## Searching crystals of four elements for a given longitudinal speed of sound

The question is which of these 14 crystals of four elements has a longitudinal speed of sound of 4.581 km/s, within 0.100 km/s. The longitudinal speed of sound is calculated with PET-OMAD-S in UPET, one candidate at a time.

For each candidate, the mean nearest-neighbour distance from earlier calculations is as follows.

| candidate | structure | mean nearest-neighbour distance (Å) |
|---|---|---|
| HfSiGeN4 | Pm | 1.819 |
| CdHg2Se2S | Cmc2_1 | 2.570 |
| HfTaNb2N4 | P2/m | 2.191 |
| TiWAsP | Imm2 | 2.481 |
| Zn8Te4SeS3 | I-4m2 | 2.429 |
| TiVW2N2 | Imm2 | 2.026 |
| NbSiGeC | P3m1 | 2.095 |
| K4Mg4SbP3 | I4mm | 2.909 |
| GaInAg2Te4 | Fmm2 | 2.697 |
| ScGaInN3 | P-3m1 | 2.208 |
| MgCdHgTe3 | P3m1 | 2.802 |
| AlGa2InAs4 | P-4m2 | 2.483 |
| Al3Ga3Sb2P4 | Cm | 2.401 |
| BaMgAgGe2 | I-4m2 | 2.795 |

Earlier results for crystals of four elements show that those with a larger mean nearest-neighbour distance mostly have a lower longitudinal speed of sound. That guides the choice of the next candidate.

The search begins with HfTaNb2N4, which gives 6.627 km/s. The result is above the target, so I moved to a crystal with a larger mean nearest-neighbour distance, namely GaInAg2Te4 at 2.697 Å. It gives 3.394 km/s. Drawing a straight line through the last two results gives a mean nearest-neighbour distance of roughly 2.511 Å. The closest remaining match is AlGa2InAs4 at 2.483 Å, with a result of 4.558 km/s. That result is within the tolerance of the target, so this is the crystal the search was after.